Among 12 point defects in crystals that contain zinc, one with a defect formation energy of 4.7 eV, within 0.1 eV, is sought. The defect formation energy is calculated for one candidate at a time at the PBEsol level with Quantum ESPRESSO 7.5. Below, the candidates are given with the outward shift of the neighbours known from earlier calculations.

```
candidate,crystal structure,defect,mean outward shift of neighbours (Å)
Zn2CdHg3Te6,P3m1,"Te vacancy (site 6 of 6), cell of 35 atoms",-0.484
Mg2ZnCdO4,P4/mmm,"Mg vacancy, cell of 31 atoms",0.174
Zn2SeS,Cm,"Zn vacancy (site 1 of 6), cell of 35 atoms",-0.147
Zn5CdS6,P3m1,"S vacancy (site 2 of 6), cell of 47 atoms",-0.211
MgZnO2,P-4m2,"O vacancy, cell of 31 atoms",-0.102
Mg3ZnO4,Pm-3m,"O vacancy (next to 4 Mg and 2 Zn), cell of 31 atoms",-0.034
Zn3Al2Ge3N8,Cmm2,"Ge vacancy (site 2 of 2), cell of 31 atoms",0.548
ZrZnNi4,F-43m,"Zr vacancy, cell of 23 atoms",-0.065
MgZn2O3,Imm2,"O vacancy (site 1 of 3), +1% biaxial strain in the (100) plane, cell of 29 atoms",-0.206
MgZn5O6,R3,"Zn vacancy (site 3 of 3), cell of 23 atoms",0.287
ZnCdSeS,R3m,"S vacancy, cell of 27 atoms",-0.304
Zn5CdO6,R3,"Zn vacancy (site 1 of 3), cell of 23 atoms",0.242
```

Candidates are selected on the basis that, for point defects in crystals that contain zinc, earlier results mostly link a larger outward shift of the neighbours with a higher defect formation energy.

Calculation of the first candidate, the Zn vacancy in Zn2SeS, gives 3.2 eV. Since this result is too low, a crystal with a larger outward shift of the neighbours is selected next: the Mg vacancy in Mg2ZnCdO4, with 0.174 Å, which gives 5.7 eV. A straight line through the last two results places the target at an outward shift of the neighbours of about 0.046 Å. Of the remaining candidates, the O vacancy in Mg3ZnO4 (-0.034 Å) lies closest and gives 5.6 eV. The result lies above the target, and the next candidate is therefore the O vacancy in MgZnO2, whose outward shift of the neighbours is smaller at -0.102 Å. A value of 4.8 eV is obtained. This result is within the tolerance, so this crystal was identified as the one sought.